Matching a wanted shear modulus within crystals that contain scandium

Candidates: 9 crystals that contain scandium. Target shear modulus: 165.5 GPa, within 5.0 GPa. Method: PET-MAD-S 1.6 in UPET, one candidate at a time.

Earlier calculations supply the formation energy for each candidate. The table below gives them.

| candidate | structure | formation energy (eV/atom) |
|---|---|---|
| Y4Sc3InN8 | P2/m | −1.794 |
| Na3Sc3Ag6As4P2 | P321 | −0.638 |
| ScAl2GaN4 | P4mm | −1.283 |
| Sc4CN3 | Pm-3m | −1.741 |
| ScAlGa2In4N8 | C2 | −0.619 |
| Y2ScAl3N6 | C2/m | −1.592 |
| Sc2AgSnN4 | P-6m2 | −0.699 |
| Sc2AlN3 | Immm | −1.891 |
| Sc5AlN6 | C2/m | −2.053 |

Among crystals that contain scandium, a higher formation energy mostly goes with a lower shear modulus. Earlier results show this. The choice of candidate follows it.

The first candidate is Sc4CN3. Its shear modulus comes out at 148.3 GPa. Too low. Sc2AlN3, with a lower formation energy of −1.891 eV/atom, comes next. It yields 168.6 GPa. This is the crystal sought. The search ends after two runs.